The pressure giving InP (zinc blende) a shortest interatomic distance of 2.497 Å (within 0.005 Å) is sought. Each run uses LDA in the unnamed plane-wave code. Runs are available only at -2, -1, 0, 0.9, 2.1, 4.5, 9, 15, 22.5 and 30 GPa.

Initial setting 0 GPa, result 2.523 Å. 4.5 GPa was chosen next because pressure usually brings the atoms closer together and the value so far is too high. It gives 2.477 Å.

From a linear fit to the last two runs, target near 2.54 GPa. Closest setting 2.1 GPa gives 2.500 Å. This is within the tolerance around the target of 2.497 Å, so the search ends here after three runs.